The aim is to find which of 9 films that contain titanium has an ionisation energy of 7.61 eV, within 0.10 eV. The ionisation energy is calculated with LDA in SIESTA, one candidate at a time. Structural relaxation was done separately, with PBEsol, before the properties were calculated.

The table below lists the band gap of each candidate, taken from earlier calculations.

| candidate | crystal structure | film | band gap (eV) |
|---|---|---|---|
| HfTiSe4(110) | I4_1/amd | 6.2 Å | 0.83 |
| HfTiC2(10-10) | R-3m | 3.6 Å | 0.40 |
| ZrTiO4(001) | P2/c | 7.6 Å | 2.37 |
| HfTiO4(010) | Pc | 14.8 Å | 2.90 |
| BaTiAg2Se4(001) | I222 | 4.2 Å | 1.52 |
| TiZnO3(0001) | R-3 | 4.6 Å | 2.83 |
| TiGeO4(010) | Cmmm | 9.6 Å | 0.62 |
| TiSiC2(11-20) | R3m | 9.5 Å | 0.72 |
| TiPdSi2(010) | Pmc2_1 | 4.8 Å | 0.17 |

Earlier results for films that contain titanium show that those with a larger band gap mostly have a higher ionisation energy. This guides the choice of candidates.

The calculation for TiSiC2(11-20), the first candidate, gives 4.22 eV. Because the last result is too low, the search moves to a crystal with a larger band gap, namely HfTiO4(010) (2.90 eV). The result is 7.52 eV. This is close enough to the target of 7.61 eV, and the search among the crystals ends here.